Calculations with VASP 6.6.1, using PBEsol, are employed to determine the biaxial strain in the (0001) plane at which the in-plane stress of Ti8Al4CN3 (P-3m1) equals 5.61 GPa to within 0.70 GPa. Calculations are, however, available only at -2, -1, +1 and +2 %, so the answer must be drawn from these settings alone.

The calculation at +1 % returns 3.14 GPa.

+2 % is the setting taken next. The reasoning is straightforward: the value is at present too low, and more stretching needs more tensile stress. At +2 % the calculation gives 6.09 GPa. The result lies within the tolerance, so no further runs are needed.